Adjusting the share of Sn replaced by Si to reach a target lattice parameter a in Sn4Se7S (C2)

At which share of Sn replaced by Si does the lattice parameter a of Sn4Se7S (C2) reach 11.6485 Å, within 0.0600 Å? To answer this I ran calculations with r2SCAN in VASP. The calculations can only be carried out at 0, 25, 50, 75 and 100 %, so the answer is limited to these settings.

I began at 0 %, which gave 12.0110 Å. With the extreme setting of the first run giving too high a result, every remaining candidate lay on a single side of it. Of these, 25 % was tried next, and the calculation returned 11.6602 Å. With this result the target is met within the tolerance, after two runs.